Finding a crystal with a chosen maximum atomic spin moment among films that contain palladium

This search looks among 12 films that contain palladium for one whose maximum atomic spin moment is 4.135 μB within 0.100 μB, calculating candidates one by one with PBEsol in Quantum ESPRESSO.

Values of the density of states near the Fermi level from earlier calculations are available for all candidates and appear in the table that follows.

```
candidate       crystal structure                     film  DOS within 0.2 eV of the Fermi level (states/eV per atom)
NiPdPt(0001)                    –  13 Å, Pd at the surface                                                      1.595
Co3NiPd(001)                    –   8 Å, Ni at the surface                                                      1.337
FeNi4Pd2(100)                C2/m                   12.7 Å                                                      1.322
Co2Pd7(311)                     –  10 Å, Co at the surface                                                      1.494
MnPdTe2(10-10)              P-3m1                   14.3 Å                                                      0.514
Ni3PdPt(100)                    –   7 Å, Pt at the surface                                                      1.741
Fe3Pd(110)                  Fm-3m                    6.2 Å                                                      1.002
Mn2Ni3Pd(100)                   –   8 Å, Mn at the surface                                                      0.876
Ni2Pd(001)                   C2/c                    6.3 Å                                                      1.843
InNi3Pd(100)                    –   7 Å, In at the surface                                                      1.391
FeNiPd(010)                  Imm2                    7.0 Å                                                      1.145
Mn3AuPd2(010)                Cmmm                   18.1 Å                                                      0.661
```

Earlier results for films that contain palladium show that those with a higher density of states near the Fermi level mostly have a smaller maximum atomic spin moment, and this guided the choice of candidates. The search starts with Fe3Pd(110), for which the maximum atomic spin moment is 2.987 μB. The result is below the target, so Mn3AuPd2(010), with a lower density of states near the Fermi level of 0.661 states/eV per atom, is calculated next and gives 4.100 μB. Since this result lies within the tolerance, the crystal is the one sought, and no further candidates were needed.